A wanted minimum direct gap for Si7SnC8 (R3m), reached by changing the biaxial strain in the (0001) plane

Goal: the biaxial strain in the (0001) plane at which the minimum direct gap of Si7SnC8 (R3m) reaches 2.54 eV, within 0.01 eV. Calculations use GFN1-xTB in tblite. Relaxation of the structures preceded these runs and used PBE. Calculations can be done for 0, +1, +2 and +3 % and for no other settings.

The search starts at +1 %, which gives 2.50 eV. Below target. With one point the trend is unknown, so +3 % is tried next. Result: 2.57 eV. Drawing a straight line through the two latest runs points to about +2.1 %. So the next run is at +2 %, which gives 2.54 eV. The target was 2.54 eV. This result is within the tolerance. No further runs are needed.